## Tuning the in-plane stress of InCuTe2 (I-42d) by biaxial strain in the (001) plane

The question addressed here is at which biaxial strain in the (001) plane the in-plane stress of InCuTe2 (I-42d) comes to 0.12 GPa within 0.01 GPa. Calculations with CHGNet 0.3.0 in the chgnet package provide the answer. Calculations are available only at the settings -2, -1, +1 and +2 %.

The search begins at +1 %, where the result is 0.07 GPa. The value obtained so far is too low. Since more stretching needs more tensile stress, the next run uses +2 %, which gives 0.12 GPa. This is within the tolerance, and the search ends after two runs.